A target net spin moment per atom among crystals of space group C2/m

The target is a net spin moment per atom of 0.236 μB, with a tolerance of 0.040 μB, and the candidates are 12 crystals of space group C2/m. Their net spin moment per atom is calculated one by one with PBEsol in Quantum ESPRESSO. The density of states near the Fermi level of each candidate, known from earlier calculations, is listed in the table below.

| candidate | DOS within 0.2 eV of the Fermi level (states/eV per atom) |
|---|---|
| CrNiB8 | 0.45 |
| Co2Cu | 0.89 |
| Sr2RuSnO6 | 0.49 |
| Fe2Ni5 | 1.06 |
| Co2NiPt | 1.04 |
| CoNi2 | 1.18 |
| TiCr2S4 | 0.51 |
| V2FeO6 | 0.48 |
| Li2VFeS4 | 0.70 |
| Ca2ScRuO6 | 0.16 |
| Fe3Ni2Pd | 0.82 |
| CoCu3 | 0.83 |

Earlier results for crystals of space group C2/m indicate that a higher density of states near the Fermi level mostly goes together with a larger net spin moment per atom. The choice of candidates was based on this.

The first calculation is made for Co2NiPt and gives 1.121 μB. The value exceeds the target, and the search therefore moves to a lower density of states near the Fermi level. For Sr2RuSnO6, with a density of states near the Fermi level of 0.49 states/eV per atom, the result is 0.200 μB. This value meets the target within the tolerance, so this crystal is the one being looked for.